**Target volume per atom for AlGa3As3P (R3m): search over biaxial strain in the (0001) plane**

This search targets a volume per atom of 22.737 Å³, within 0.050 Å³, for AlGa3As3P (R3m), varying the biaxial strain in the (0001) plane. All runs use PBEsol in VASP 6.6.1. Runs can be performed at -1, 0, +1 and +2 %, and at no other setting.

A first calculation at 0 % gives 22.075 Å³. It is known that stretching a crystal usually gives it more volume. As the value was too low, the search moved to +2 %, and the result was 22.755 Å³.

This meets the target within the tolerance. In total, two runs were needed. Between the runs, the interpolated setting for exactly 22.737 Å³ is about +1.95 %.